The question was which of 12 films that contain sulfur had an electron affinity of 4.264 eV, within 0.040 eV. The electron affinity was calculated for one candidate at a time with LDA in PySCF. The crystal structures had been relaxed with PBEsol before these calculations. Below, each candidate is listed with its band gap, taken from earlier calculations.

```
candidate,crystal structure,film,band gap (eV)
GeSn4Te2S3(010),R3m,4.2 Å,1.0
CdHgS2(100),Pmn2_1,4.2 Å,1.9
Sn2PbS3(11-20),P-3m1,4.1 Å,1.3
Ge2SnS3(11-20),P3m1,7.7 Å,0.8
Hg2SeS(110),–,"9 Å, S at the surface",0.6
GePbSeS(100),Pmn2_1,4.1 Å,1.0
Cd2SnPb2S5(11-20),R3m,6.0 Å,0.3
Hg5Se4S(11-20),R3m,6.5 Å,0.7
Pb2SeS(11-20),R-3m,4.2 Å,1.5
Cd2SeS(11-20),P3m1,8.4 Å,1.6
HgS(10-10),P3_221,8.3 Å,1.2
Sn3Se2S(10-10),P-3m1,14.4 Å,0.2
```

Earlier results for films that contain sulfur showed that those with a larger band gap mostly had a smaller electron affinity, and this guided the choice of candidates.

1. For the first candidate, Pb2SeS(11-20), the result was 3.547 eV.
2. A candidate with a smaller band gap was needed because the result was too low. Ge2SnS3(11-20), with 0.8 eV, gave 4.258 eV.

This crystal matched the target of 4.264 eV, and the search was ended after two runs.